## Setting the volume per atom of BiSb3Te4S2 (Cm) by adjusting the strain along [100] under uniaxial stress

The question is at which strain along [100] under uniaxial stress the volume per atom of BiSb3Te4S2 (Cm) reaches 29.059 Å³, within 0.020 Å³. I answered it with calculations using PBE+D3(BJ) in VASP. As for the grid, it covers -0.8, 0, +0.8 and +1.6 % and nothing in between, since no other settings could be run.

A first run at 0 % yields 29.143 Å³. Here the physics helps: stretching a crystal usually gives it more volume. With the current value too high, the search moves to -0.8 %, giving 29.048 Å³. That is within tolerance of the target, so the search stops here.